## Finding the strain along [001] under uniaxial stress that gives BaSrZrTiO6 (F-43m) the wanted band gap

This entry searches for the strain along [001] under uniaxial stress at which the band gap of BaSrZrTiO6 (F-43m) is 2.168 eV, allowing 0.009 eV. rev-vdW-DF2 calculations in CP2K 2026.2 supply the values. For reference, the settings that can be run are 0, +1.5, +3 and +4.5 %. Values in between cannot be computed directly.

The run at 0 % comes out at 2.306 eV. The starting point was the extreme setting, and the value it produced was too high. Because no setting lies further out, the remaining candidates are all on one side. Running +3 % gives 2.197 eV. A straight line through the last two runs reaches the target at about +3.8 %. The nearest available setting is +4.5 %, which gives 2.152 eV. The target of 2.168 eV sits between the results for +3 % and +4.5 %, two neighbouring settings, and neither result is close enough. So the search stops here without a match. The closest run is +4.5 %, which gives 2.152 eV. A straight line between the two results would cross the target at about +4.0 %.